The question addressed is which share of Ga replaced by Al gives GaInSe2 (Cm) a maximum zone-centre vibration frequency of 328.08 cm⁻¹ to within 7.00 cm⁻¹. The answer comes from a series of PBE+D3(BJ) calculations in the unnamed code. Runs are possible only at the following settings: 0, 33.3, 66.7 and 100 %.

The initial run is made at 66.7 % and returns 352.45 cm⁻¹.

Because the result is too high and one run cannot tell which way to go, 33.3 % is tried as a second setting, giving 329.96 cm⁻¹. The result is within the tolerance, so the workflow accepts it and stops the search.